The task is to find the biaxial strain in the (0001) plane at which Se (P3_221) has a band gap of 0.29 eV, give or take 0.01 eV. We use LDA (VWN) in FLEUR and try one setting after another. Before these calculations, the crystal structures had already been relaxed with a different method, PBE+D3(BJ). Only -1.6, -0.8, 0, +0.8 and +1.6 % are available as settings for the runs, and any answer must be chosen from among them.

At 0 %, the starting point of the search, the result is 0.37 eV. This is too high, but from a single run we cannot yet tell which way to go, so we make a second run at -0.8 %. It gives 0.29 eV. The result lies within the tolerance, which means the search is finished. Reaching 0.29 eV took two runs.